For GaCo (CsCl type), we want the thickness of a film with (110) faces at which its surface energy equals 1.441 J/m² within 0.004 J/m². Runs with PBE in VASP settle this. Only the settings 6.1, 8.1, 10.2 and 12.2 Å were available for the calculations.

At 12.2 Å, the first calculation gives 1.392 J/m². Because the starting setting was already at the edge of the range, a result that is too low leaves the search with only one direction to move in. Trying 10.2 Å next gives 1.411 J/m². The last step went the right way but not far enough, so we go further, to 8.1 Å. It gives 1.443 J/m². With this result inside the tolerance, we can stop the search.

Below is the full list of runs from this part of the work, in chronological order.

| thickness (Å) | surface energy (J/m²) |
|---|---|
| 12.2 | 1.392 |
| 10.2 | 1.411 |
| 8.1 | 1.443 |